A mean nearest-neighbour distance of 2.10 Å, to within 0.02 Å, is the aim of a search among 10 crystals that contain molybdenum. Candidates are calculated one at a time with LDA in VASP.

The table below gives the mean atomic mass, which is known beforehand for each candidate.

| candidate | mean atomic mass (u) |
|---|---|
| NbMoB4 (Pmmm) | 38.7 |
| W2MoSi4Ge2 (C2) | 80.1 |
| Re5Mo3 (P4/mmm) | 152.4 |
| TiNbMo2 (F-43m) | 83.2 |
| HfV2MoS8 (P2/m) | 52.7 |
| VMoP2 (P3m1) | 52.2 |
| MoTeS (P6_3mc) | 85.2 |
| Ti3Cu7Mo3 (R3m) | 67.4 |
| PtMoTe2S2 (P-6m2) | 101.7 |
| VMo3N4 (P-3m1) | 49.4 |

It is known from earlier results for crystals that contain molybdenum that the mean nearest-neighbour distance is mostly larger when the mean atomic mass is higher. The search is directed accordingly.

1. For NbMoB4, taken first, the mean nearest-neighbour distance is found to be 1.96 Å.
2. As the value is too low, HfV2MoS8 is calculated next, its mean atomic mass being higher at 52.7 u. The result is 2.32 Å.
3. From a linear estimate through the last two results, the target corresponds to a mean atomic mass of about 44.1 u. The closest remaining candidate is VMo3N4, with 49.4 u, which yields 2.11 Å.

This crystal is therefore the one sought, and the search is ended.